The question is at which strain along [100] under uniaxial stress the density of KCu4Se3 (P4/mmm) reaches 5.618 g/cm³, within 0.004 g/cm³. Calculations with r2SCAN in VASP 6.6.1 answer it. The set of accessible settings is limited to -1.2, 0, +1.2 and +2.4 %.

The first setting is 0 %. It yields 5.667 g/cm³. The last result was too high. It follows from physics that stretching a crystal usually lowers its density. The search accordingly proceeds to +1.2 %. The run gives 5.641 g/cm³. A straight line through the last two runs reaches the target at about +2.3 %. The nearest available setting is +2.4 %. It gives 5.616 g/cm³. This lies within the tolerance. The search ends after three runs.